**Adjustment of thickness of a hydrogen-capped film with (10-10) faces to obtain a prescribed electron affinity for Ge (P6_3/mmc)**

For Ge (P6_3/mmc), the thickness of a hydrogen-capped film with (10-10) faces is varied until the electron affinity comes within 0.010 eV of 3.824 eV, with each setting calculated in GPAW 26.7.0 at the PBEsol level. Only the settings 6.9, 10.4, 13.9 and 17.3 Å are available for runs.

A first calculation at 10.4 Å yields 3.643 eV. The result is too low, and one run does not show which way the setting should be changed. A second run is therefore made at 6.9 Å, giving 3.561 eV. The value moved away from the target. The setting is therefore changed in the opposite direction, to 17.3 Å, where 3.823 eV is obtained. The target is thereby met within the tolerance, so no further runs are made.